The question is which biaxial strain in the (0001) plane gives Ge3N4 (P6_3/m) a band gap of 1.641 eV, allowing 0.020 eV. It is settled by PBE calculations in GPAW 26.7.0. Runs exist for -1, -0.5, 0, +0.5 and +1 % only.

A first calculation at 0 % returns 1.746 eV. The result exceeds the target. To find the direction, a second run follows at -0.5 % and yields 1.849 eV. The last two runs, joined by a straight line, point to roughly +0.51 %. +0.5 % is the closest setting available and yields 1.635 eV. Here the result is close enough to 1.641 eV to fall within the tolerance, which ends the search.